Among 8 crystals of space group P4/mmm that contain chlorine, one with a volume per atom of 34.792 Å³ is sought. The tolerance is 0.300 Å³. Candidates are calculated one after the other with PET-MAD-S 1.6+D3(BJ) in UPET.

Known values of the mean atomic mass for the candidates are these.

```
candidate,mean atomic mass (u)
Cs2AgBiCl6,79.5
Rb2CdCl2F2,56.0
Cs2AgSbCl6,70.8
K2CdCl2F2,42.8
Na2CdCl2F2,38.2
Cs2CdCl2F2,69.6
Cs2SnPbCl6,80.4
Rb2PdCl4,59.9
```

The candidates are crystals of space group P4/mmm that contain chlorine. For such crystals of space group P4/mmm that contain chlorine, earlier results link a higher mean atomic mass with a larger volume per atom in most cases. The choice relies on this link. The search starts with Rb2PdCl4. The result is 31.267 Å³. The result is too low. Next comes Cs2AgSbCl6, with a higher mean atomic mass of 70.8 u. Its value is 30.374 Å³. The value for Cs2AgSbCl6 lies further off than before. Other things besides the mean atomic mass matter. The search proceeds. Since the value is too low, the search moves to a higher mean atomic mass. For Cs2SnPbCl6, with 80.4 u, 34.958 Å³ is obtained. It matches the target of 34.792 Å³. The search stops after three runs.